# Dependence of the volume per atom of AlCoNi (I4mm) on strain along [110] under uniaxial stress

This section determines the strain along [110] under uniaxial stress at which the volume per atom of AlCoNi (I4mm) reaches 11.564 Å³, within 0.010 Å³. The question is answered by calculations with PBE in VASP. For this purpose, computations are limited to the values -1.5, 0, +1.5 and +3 %.

The starting point is 0 %, which gives 11.622 Å³.
The result so far is too high. The relation that stretching a crystal usually gives it more volume determines the side on which the search continues, and the calculation at −1.5 % yields 11.562 Å³.
The result is therefore close enough to the target of 11.564 Å³, and the search ends after two runs.